The question is which of 10 crystals of space group P-3m1 reaches a maximum zone-centre phonon frequency without LO shift of 225 cm⁻¹, within 20 cm⁻¹. Each candidate is calculated in turn, with PBEsol in the unnamed code.

The volume per atom of every candidate is known from earlier calculations:

```
candidate  volume per atom (Å³)
K2TiF6                    14.56
CuRh                      12.66
HfTi2N3                   10.03
In2AgAu2                  20.65
Ca2ZnO3                   12.09
AlInCu2O4                 11.73
Mg2GeO4                   11.05
Ba2SrF6                   18.15
CaCu2Sb2                  22.20
MnCrSe2                   16.84
```

The choice uses a trend seen before in crystals of space group P-3m1. Crystals of this kind with a larger volume per atom mostly have a lower maximum zone-centre phonon frequency without LO shift.

The first candidate, Ca2ZnO3, gives 517 cm⁻¹.

Too high. So the next candidate has a larger volume per atom. This is MnCrSe2, at 16.84 Å³. Result: 211 cm⁻¹.

It matches 225 cm⁻¹ within the tolerance. The search ends with this crystal.